This search covers 16 crystals of space group Pmn2_1 that contain sulfur. We seek a band gap of 3.2 eV within 0.2 eV. Each candidate is calculated in turn with PBE in CP2K.

For each candidate, the known mean atomic mass is given below.

| candidate | mean atomic mass (u) |
|---|---|
| CoSbS | 70.92 |
| NbMoS4 | 52.85 |
| NbIrS | 105.73 |
| CaSO4 | 22.69 |
| PbSO4 | 50.54 |
| TaSO | 76.34 |
| Li2MgSiS4 | 24.31 |
| Pb2SeS | 131.36 |
| Al2SeS | 41.25 |
| CuSeS | 58.19 |
| Li2ZnSnS4 | 40.78 |
| Co2CS | 40.48 |
| Ca2Zr2SO5 | 37.47 |
| MgAg2SiS4 | 49.55 |
| HgSO4 | 49.44 |
| MgAu2SiS4 | 71.82 |

This trend holds for crystals of space group Pmn2_1 that contain sulfur in earlier results: a higher mean atomic mass mostly means a smaller band gap. It guides the next choice. We start with Pb2SeS. It gives 0.3 eV. Since the value is too low, we try TaSO. Its mean atomic mass of 76.34 u is lower. The result is 0.0 eV. The value for TaSO moved away from the target. Thus mean atomic mass is not the only factor. We go on. Since the value is too low, we try Li2MgSiS4. Its mean atomic mass of 24.31 u is lower. The result is 3.3 eV. It meets the target within the tolerance. The search ends after three runs.